The question is which of 8 films that contain iron reaches a maximum atomic spin moment of 1.84 μB, within 0.04 μB. I compute the candidates one by one with PBEsol in the unnamed code. From earlier calculations, I already have the density of states near the Fermi level for every candidate:

| candidate | crystal structure | film | DOS within 0.2 eV of the Fermi level (states/eV per atom) |
|---|---|---|---|
| MnFePdSi(110) | F-43m | 4.1 Å | 0.9 |
| FeRu4(10-10) | – | 12 Å, Fe at the surface | 1.1 |
| FeNiB(010) | Ima2 | 5.0 Å | 0.9 |
| MnFe2Ni3B6(010) | – | 9 Å, Mn at the surface | 0.4 |
| Fe3NiSi2(010) | Amm2 | 7.8 Å | 0.7 |
| Fe3Pt(111) | – | 8 Å, Pt at the surface | 1.2 |
| Fe2Ni(001) | I4/mmm | 16.6 Å | 0.9 |
| FeCoTe2(100) | Imm2 | 9.8 Å | 0.9 |

I chose candidates with this in mind: among films that contain iron, earlier results show that the maximum atomic spin moment is mostly larger where the density of states near the Fermi level is higher. I start with Fe3Pt(111), whose maximum atomic spin moment comes out at 2.80 μB. Since the value is above the target, I choose Fe3NiSi2(010), whose density of states near the Fermi level is lower at 0.7 states/eV per atom. Its result is 2.09 μB. To bring the value down, I pick MnFe2Ni3B6(010), with a lower density of states near the Fermi level (0.4 states/eV per atom), and get 1.83 μB. It matches the target of 1.84 μB, so the search ends with this crystal.